Here we look for a crystal among 13 crystals that contain bismuth with a minimum direct gap of 1.9 eV, within 0.1 eV, calculating the minimum direct gap with rev-vdW-DF2 in VASP 6.6.1 candidate by candidate. From earlier calculations, the candidates have the following values of formation energy.

| candidate | structure | formation energy (eV/atom) |
|---|---|---|
| BiSCl | Pnma | −0.804 |
| Ge2BiSb3Te8 | Pm | −0.125 |
| Sr2TaBiO6 | Pmm2 | −2.614 |
| GeSnBi2Te5 | R3m | −0.193 |
| PbBi4Te7 | P-3m1 | −0.256 |
| Mg3Bi2S2Cl8 | C2/m | −1.325 |
| ScGe2BiTe5 | P3m1 | −0.434 |
| Sn3Bi6Te11Se | Cm | −0.260 |
| AgBiPCl | R3m | −0.254 |
| Bi2SO2 | R3m | −0.897 |
| GeBi3SbSe7 | P3m1 | −0.339 |
| ScGeBi3Se7 | P3m1 | −0.624 |
| SnBiPS6 | R3 | −0.263 |

Earlier results for crystals that contain bismuth show that those with a higher formation energy mostly have a smaller minimum direct gap, which helps guide the choice.

The first crystal calculated is Sr2TaBiO6. Its minimum direct gap is 2.2 eV. Too high. Moving to a higher formation energy, the next choice is Mg3Bi2S2Cl8 (−1.325 eV/atom), which yields 1.9 eV. The result falls within the tolerance, so this crystal is the answer and no more candidates need checking.